**Target ionisation energy in films that contain fluorine: a candidate search**

For 13 films that contain fluorine, the aim is to find one with an ionisation energy of 9.4 eV (tolerance 0.2 eV). The ionisation energy was obtained one candidate at a time, using r2SCAN in the unnamed code.

The following table lists the previously calculated mean nearest-neighbour distance of each candidate.

| candidate | crystal structure | film | mean nearest-neighbour distance (Å) |
|---|---|---|---|
| Cs2SiF6(110) | Fm-3m | 12.5 Å | 2.00 |
| Sr4Ca6S5F10(11-20) | – | 10 Å, Sr at the surface | 2.43 |
| BaAlGeF(101) | P4/nmm | 3.9 Å | 2.52 |
| BaZnF4(010) | Cmc2_1 | 7.3 Å | 2.10 |
| CdF2(111) | fluorite | 12.7 Å | 2.33 |
| RbKY2F8(11-20) | – | 8 Å, Rb at the surface | 2.26 |
| KAlF4(100) | – | 7 Å, F at the surface | 1.84 |
| BaCdPF(100) | P4/nmm | 13.1 Å | 2.60 |
| Ca2SF2(11-20) | – | 10 Å, Ca at the surface | 2.38 |
| HfNF(110) | half-Heusler | 16.3 Å | 2.16 |
| LaOF(0001) | R-3m | 20.1 Å | 2.46 |
| Ca3Br2F4(111) | – | 9 Å, Br at the surface | 2.46 |
| LiCu2F5(001) | Cmcm | 9.7 Å | 1.87 |

The choice was guided by a trend seen in earlier results for films that contain fluorine: a larger mean nearest-neighbour distance mostly comes with a lower ionisation energy. A first calculation for BaZnF4(010) yields 7.6 eV. The value is too low. A candidate with a smaller mean nearest-neighbour distance, LiCu2F5(001) at 1.87 Å, was calculated next and yields 7.8 eV. This is too low, so a crystal with a smaller mean nearest-neighbour distance is taken next: KAlF4(100), with a mean nearest-neighbour distance of 1.84 Å. It gives 9.5 eV. The search therefore stops here, since this is the crystal that was sought.